The question was at which biaxial strain in the (001) plane the volume per atom of AlRu (CsCl type) comes to 13.032 Å³, within 0.020 Å³. We answered it with PBEsol calculations in the unnamed code. Runs can be performed at -3, -2, -1 and 0 %, and at no other setting.

The starting point was 0 %, which gave 13.178 Å³. So far the result is too high. It is known that stretching a crystal usually gives it more volume. The search therefore moves to −1 %. There the value is 13.040 Å³. This lies within the tolerance of the target value. No further runs are needed.